### Which pressure puts the minimum direct gap of Sc3GaO6 (R3) where we want it

To find the pressure that brings the minimum direct gap of Sc3GaO6 (R3) to 4.317 eV (within 0.005 eV), I ran a series of PBEsol calculations with the unnamed code. You can't pick an arbitrary value here. Runs are possible only at 0, 5, 10 and 20 GPa.

The first run, at 0 GPa, gives 4.234 eV. The first run already used the setting at the end of the range, and the value came out too low. That leaves only the settings on one side to try, so the next run was 10 GPa. It gave 4.318 eV. The result is within the tolerance around the target, which ends the search after two runs.